The search covers 13 crystals that contain boron, with the goal of a minimum direct gap of 1.64 eV to within 0.08 eV. Candidates are calculated one by one with revPBE as implemented in GPAW. The atomic positions and cell shapes were optimized in advance with another method, PBE.

Each candidate's mean atomic mass is known beforehand and appears in the following table.

| candidate | mean atomic mass (u) |
|---|---|
| AlB2SbP2 (P3m1) | 38.7 |
| AlB2AsP2 (P3m1) | 30.9 |
| Ta3B3N8 (Pm) | 49.1 |
| B2Te5 (I4/m) | 94.2 |
| ScGaBN3 (P3m1) | 27.9 |
| V3B3N8 (Pm) | 21.2 |
| Sc2Al3BN6 (Cm) | 22.1 |
| B4Sb3As (P-4m2) | 60.4 |
| B4SbAs2P (P-42m) | 43.2 |
| BN (wurtzite) | 12.4 |
| GaInBN3 (P3m1) | 39.6 |
| Al3GaB2As6 (Cm) | 51.8 |
| Sc2In3BN6 (Cm) | 44.1 |

For crystals that contain boron, earlier results show a general trend: where the mean atomic mass is higher, the minimum direct gap is mostly smaller. This trend guides the choice. The first candidate is Ta3B3N8, whose minimum direct gap comes out as 1.43 eV. Since the result is below the target, a crystal with a lower mean atomic mass is chosen next. This is Sc2In3BN6, whose mean atomic mass is 44.1 u, and its result is 1.03 eV. The result for Sc2In3BN6 moved away from the target, against the rule of thumb, so the mean atomic mass is not the only factor that matters. The search continues. Since the result is below the target, a crystal with a lower mean atomic mass is chosen next. This is GaInBN3, whose mean atomic mass is 39.6 u, and its result is 0.73 eV. The value for GaInBN3 runs against the expected trend and lies further from the target. Other factors besides the mean atomic mass play a part, and the search continues. Because the last result is too low, the search moves to a crystal with a lower mean atomic mass, namely AlB2AsP2 (30.9 u). The result is 1.59 eV. For AlB2AsP2, the result of 1.59 eV agrees with 1.64 eV within the tolerance, completing the search after four runs.